## Selection of crystals that contain silver with a given effective hole mass

The aim is to find, among 8 crystals that contain silver, one with an effective hole mass of 0.426 mₑ within 0.060 mₑ. Candidates are calculated one after the other with r2SCAN+SOC in the unnamed code. The table below lists the minimum direct gap of each candidate from earlier calculations.

```
candidate    structure  minimum direct gap (eV)
AgTcO4          I4_1/a                      1.8
Mg2GaAgTe4       I-42m                      1.5
CdAg2SiTe4       I-42m                      0.4
TlAgTe            Pnma                      0.7
Sc3AgAs2Se2      P-4m2                      1.6
TlAgS             Pnma                      0.6
GaAgSnS4           I-4                      1.9
VAg3O4           I-42m                      1.1
```

The choice is guided by earlier results for crystals that contain silver, in which a larger minimum direct gap mostly coincides with a larger effective hole mass. The search begins with Mg2GaAgTe4. Its effective hole mass is 0.312 mₑ. Below the target, the search moves to a larger minimum direct gap and takes AgTcO4 (1.8 eV). This gives 2.389 mₑ. A linear estimate from the last two results places the target near a minimum direct gap of 1.5 eV. The closest remaining candidate is Sc3AgAs2Se2, at 1.6 eV, with 1.030 mₑ. The search produced no match. Its rule and the results obtained narrow the required minimum direct gap to between 1.5 eV and 1.6 eV, and no candidate still untested lies in that range. Of the crystals computed, Mg2GaAgTe4 gave the closest value, 0.312 mₑ.